Which biaxial strain in the (0001) plane brings the band gap of SnSe2 (CdI2 type) to 0.24 eV within 0.01 eV? Runs with PBE+D3(BJ) in VASP 6.6.1 answer this. The search is limited to -2, -1, 0, +1 and +2 %. Runs at other settings are not possible.

We start at 0 %. The result is 0.33 eV. That is too high. We need a second point to see the trend and choose +2 %. The result is 0.15 eV. From the last two runs, a straight line hits the target at roughly +1.0 %. At +1 %, the closest setting, the result is 0.24 eV. That matches 0.24 eV within the tolerance, and the search is done.